Among 12 films with (110) faces, the aim was to find one with an electron affinity of 4.50 eV, within 0.10 eV. Each candidate was calculated separately with r2SCAN in VASP. The atomic positions and cell shapes came from an earlier relaxation with PBEsol.

Before the search, the band gap of each candidate was collected from earlier calculations:

```
candidate      crystal structure    film  band gap (eV)
MgO(110)               rock salt   7.4 Å           2.47
AlN(110)             zinc blende  18.6 Å           3.32
BaZnF4(110)               Cmc2_1  12.1 Å           5.29
KTi2AlO6(110)               Amm2   6.4 Å           0.72
NaLiCl2(110)              P4/mmm   5.4 Å           6.28
Ta2O5(110)                  Cmmm  11.1 Å           2.84
GaCuTe2(110)               I-42d   8.5 Å           1.03
Sn7Se5S2(110)               C2/m   8.1 Å           0.84
CaSO4(110)                 F-43m   6.0 Å           5.94
AlSb(110)            zinc blende  19.6 Å           0.84
AlP(110)             zinc blende  15.5 Å           1.54
AgGaS2(110)                I-42d  16.0 Å           1.91
```

For films with (110) faces, earlier results had shown that a larger band gap mostly went with a smaller electron affinity. The next candidate was chosen with this in mind. For the first candidate, CaSO4(110), the electron affinity was 1.86 eV. To bring the value up, a candidate with a smaller band gap was needed. The choice was AlP(110), at 1.54 eV, and its result was 4.47 eV. This crystal was therefore the one sought, found after two runs.